Among 12 crystals that contain fluorine, which reaches a band gap of 2.54 eV to within 0.30 eV? GPAW calculations with r2SCAN+D3(BJ), one candidate at a time, will tell. Relaxation of the structures had been done earlier, with PBE+D3(BJ). The candidates and their known mean atomic mass:

\begin{tabular}{lr}
\hline
candidate & mean atomic mass (u) \\
\hline
CuAuO4F2 (C2) & 45.31 \\
SiPbN2F2 (Cmmm) & 50.22 \\
AgF2 (Pbca) & 48.62 \\
Ca2SnPbF8 (P4mm) & 46.50 \\
AgF2 (P2\_1/c) & 48.62 \\
Au3F8 (P2\_1/c) & 67.54 \\
Ca2CdSnF8 (P4mm) & 38.60 \\
LiAsNF (R3m) & 28.72 \\
H6CNF (R3m) & 5.67 \\
BiPF10 (P-1) & 35.83 \\
LiBiNF (R3m) & 62.23 \\
MgB2F8 (P-3m1) & 17.99 \\
\hline
\end{tabular}

Guide for the choice: in earlier results for crystals that contain fluorine, the band gap was mostly smaller where the mean atomic mass was higher.

The first candidate is CuAuO4F2, with a band gap of 0.61 eV. The value falls short of the target, so the next candidate has a lower mean atomic mass. BiPF10, at 35.83 u, gives 2.55 eV. It meets the target 2.54 eV, and the search ends with this crystal.